Which of 10 crystals that contain vanadium has a formation energy of −0.661 eV/atom, to within 0.080 eV/atom? Each candidate is calculated in turn with LDA in GPAW.

Each candidate's mean nearest-neighbour distance is already known from earlier work and is given in the table below.

| candidate | structure | mean nearest-neighbour distance (Å) |
|---|---|---|
| BaVZnO4 | I4mm | 1.994 |
| VAl | Cmmm | 2.607 |
| VSiGe | I4mm | 2.561 |
| ZrV3C4 | Pm-3m | 2.124 |
| VCoS4 | Cmmm | 2.203 |
| TaV5Si2C4 | P-3m1 | 2.110 |
| VPt | Pmma | 2.632 |
| VMnO4 | Cmcm | 1.727 |
| TiVPb2O6 | P4/mmm | 2.073 |
| TiVGe2 | Pmm2 | 2.605 |

Among crystals that contain vanadium, a larger mean nearest-neighbour distance has mostly gone with a higher formation energy in earlier results. The search uses this to pick the next candidate.

Starting with TiVGe2, the result is −0.372 eV/atom.

Since this lies above the target, the next candidate is VSiGe, with a smaller mean nearest-neighbour distance of 2.561 Å. It gives −0.331 eV/atom.

Contrary to the rule of thumb, VSiGe takes the value further from the target. Evidently the mean nearest-neighbour distance is not the only factor. As the result is too high, the search moves to a smaller mean nearest-neighbour distance, choosing VCoS4 (2.203 Å). This gives −0.693 eV/atom.

The search is complete after three runs, as this is the crystal sought.